Among 14 silver vacancies, one with a defect formation energy of 0.669 eV within 0.030 eV is sought. MACE-MPA-0 calculations in MACE, one candidate at a time. Known outward shifts of the neighbours of the candidates, taken from earlier calculations, are listed below.

```
candidate	crystal structure	defect	mean outward shift of neighbours (Å)
AlAg	WC type	Ag vacancy, +0.8% biaxial strain in the (0001) plane, cell of 35 atoms	-0.06
AlAg6Sn	Pmm2	Ag vacancy (site 3 of 4), cell of 31 atoms	-0.05
LiAg2	CdI2 type	Ag vacancy, cell of 26 atoms	-0.03
AgO	P4_2/mmc	Ag vacancy, cell of 31 atoms	0.18
Zr3Ag4Ge2	P-62m	Ag vacancy (9-fold site), cell of 26 atoms	-0.22
Ga2Ag	P4/mmm	Ag vacancy, cell of 23 atoms	-0.11
AgGaS2	I-42d	Ag vacancy, cell of 31 atoms	-0.12
ScAg	CsCl type	Ag vacancy, cell of 31 atoms	-0.05
Ag2GeO3	Pmmn	Ag vacancy, cell of 23 atoms	0.09
InAg3	Cu3Au type	Ag vacancy, cell of 31 atoms	-0.04
Cu3AgBr4	P-42m	Ag vacancy, −2% biaxial strain in the (001) plane, cell of 31 atoms	-0.16
InAg9SnSb	P4mm	Ag vacancy (next to 8 Ag, 2 In and 2 Sn), cell of 23 atoms	-0.03
Ag2O	Pn-3m	Ag vacancy, cell of 23 atoms	-0.25
NaAg2	cubic Laves	Ag vacancy, cell of 23 atoms	-0.01
```

Earlier results for silver vacancies show that a larger outward shift of the neighbours mostly goes with a higher defect formation energy. This guides the choice of candidates.

For the Ag vacancy in Ga2Ag, the first candidate, defect formation energy is 0.110 eV. Since the result falls short, the next pick has a larger outward shift of the neighbours: the Ag vacancy in Ag2GeO3 at 0.09 Å, yielding 0.814 eV. The result is too high, which points to a smaller outward shift of the neighbours. The next candidate is therefore the Ag vacancy in NaAg2, with an outward shift of the neighbours of -0.01 Å, and it gives 0.731 eV. By a straight line through the last two results, the target lies near an outward shift of the neighbours of -0.08 Å. The Ag vacancy in AlAg, at -0.06 Å, comes nearest and gives 0.547 eV. Since the target is undershot, the next candidate is the Ag vacancy in LiAg2, whose outward shift of the neighbours is larger at -0.03 Å, and it returns 0.675 eV. Close enough to 0.669 eV, so this is the crystal sought.